Among 15 crystals that contain aluminium, one is sought whose minimum direct gap lies within 0.20 eV of 6.55 eV. The minimum direct gap is obtained candidate by candidate from SCAN calculations in VASP. The calculations start from structures relaxed beforehand with PBE.

Each candidate's mean atomic mass, known beforehand, is given in the table below.

| candidate | mean atomic mass (u) |
|---|---|
| Y2Sc3AlN6 (Cm) | 35 |
| InAlSb2 (R3m) | 96 |
| LaYAl2O6 (P-3m1) | 38 |
| Sc2AlN3 (I4/mmm) | 26 |
| SrAl2SnO6 (R32) | 36 |
| AlGa3In4N8 (Pm) | 50 |
| Al2O3 (R-3c) | 20 |
| Al2GaBAs4 (Cm) | 54 |
| AlInO3 (R32) | 38 |
| Al2Ga3As3P2 (R3m) | 55 |
| AlGa2As3 (Cm) | 65 |
| AlInSbAs (Pmm2) | 85 |
| NaAlMo2O8 (P2) | 31 |
| Al2In2BN5 (R3m) | 36 |
| YAlIn2N4 (Cm) | 50 |

Earlier results for crystals that contain aluminium show that those with a higher mean atomic mass mostly have a smaller minimum direct gap. This guides the choice of candidate.

Starting with NaAlMo2O8, one obtains 2.69 eV. With the result below the target, Al2O3 follows, having a mean atomic mass of 20 u, which is lower. Its result is 6.59 eV. With 6.59 eV, Al2O3 satisfies the target of 6.55 eV, after two runs.